## Finding a target electronic permittivity among crystals of three elements

Among 14 crystals of three elements, we want one whose electronic permittivity is 3.17, within 0.20. The electronic permittivity comes from PBE calculations in VASP, one crystal at a time. The table below shows the band gap for each candidate. These values come from earlier calculations.

```
candidate         structure  band gap (eV)
Cs2PtBr6              Fm-3m            1.4
Si3Ge3N8                 R3            2.8
LiBiO2                 R-3m            1.2
MgZnTe2               P-4m2            1.5
NaLiCl2              P4/mmm            5.4
CsMgCl3            P6_3/mmc            5.1
Ce3HfO8               Pm-3m            1.8
Ba3CaCl8              Pm-3m            4.8
Ca4As2O              I4/mmm            1.2
CsLuS2                 R-3m            2.1
Ti2SnO6                C222            3.4
SrTiO3     cubic perovskite            1.8
Be4SeS3               P-43m            2.7
Zn2CdS3                P3m1            1.4
```

This rule holds for crystals of three elements in earlier results: if the band gap is larger, the electronic permittivity is mostly lower. It guides the search.

The search begins with Zn2CdS3, which gives 6.09. The value is above the target. So the next crystal should have a larger band gap. Si3Ge3N8 has 2.8 eV, and it gives 5.19. The result is too high. Next comes a crystal with a larger band gap. We take Ba3CaCl8 (4.8 eV) and get 2.95. This falls short. We try Ti2SnO6, with a smaller band gap of 3.4 eV. It gives 3.18. The search ends here, after four runs. This is the crystal we looked for.